## Picking one of the crystals that contain copper to match a density

Question: which of 12 crystals that contain copper has a density of 5.274 g/cm³, within 0.300 g/cm³? Density was calculated one candidate at a time with SevenNet-l3i5 in SevenNet 0.13.0. The mean atomic mass of each candidate is already known:

\begin{tabular}{lrr}
\hline
candidate & structure & mean atomic mass (u) \\
\hline
CuAgIrRu & P4mm & 116 \\
LiCuBr2 & P4/mmm & 58 \\
NiCuAgPd & Cm & 84 \\
Cu3N & ReO3 type & 51 \\
Cu2Te & Imm2 & 85 \\
LaCuO2 & R-3m & 59 \\
CuCl & wurtzite & 49 \\
Cu2Ge & antifluorite & 67 \\
Al3Ga2CuO8 & Cm & 29 \\
MgAlCuAs2 & Pmmm & 53 \\
CuPd5Sn6 & P-3m1 & 109 \\
CuAuSnBi & P3m1 & 147 \\
\hline
\end{tabular}

Among crystals that contain copper, a higher mean atomic mass has mostly gone with a higher density in earlier results, so the search uses that.

Starting with Al3Ga2CuO8, the density comes out as 4.404 g/cm³. That is below target. Next is CuCl, with a higher mean atomic mass of 49 u. Result: 4.175 g/cm³. For CuCl the value moved away from the target. The tendency with mean atomic mass does not hold here. Since the value is too low, a higher mean atomic mass is needed. LaCuO2, with 59 u, gives 5.310 g/cm³. This crystal meets the target within the tolerance. Total: three runs.